To identify the pressure giving a mean nearest-neighbour distance of 2.701 Å (tolerance 0.002 Å) for W (bcc), we performed revTPSS calculations in VASP 6.6.1 at several settings. Runs are available at 0, 5, 10 and 15 GPa and at no other settings.

The initial setting of 0 GPa results in 2.739 Å.

Given that pressure usually brings the atoms closer together, and that the value found so far is too high, the search continues at 10 GPa. The result there is 2.712 Å.

A linear estimate based on the last two points places the target near 14.1 GPa. We therefore ran at 15 GPa, the closest setting available, and obtained 2.700 Å.

As this falls within the tolerance, the search stops, having taken three runs in total.